Task: find the biaxial strain in the (0001) plane that brings the minimum direct gap of MgZn4S5 (R3m) to 2.19 eV (tolerance 0.01 eV). Method: PBE, program: Quantum ESPRESSO. Only the following settings are available for calculation: -1.5, 0, +1.5 and +3 %.

Starting at 0 % gives 2.16 eV. Since the value is below the target and one run gives no direction, the next run is at +3 %. The result is 1.88 eV. The last step went the wrong way, so the next run is at −1.5 %, on the other side. It gives 2.19 eV. The deviation from the target 2.19 eV is within the tolerance. The search ends here.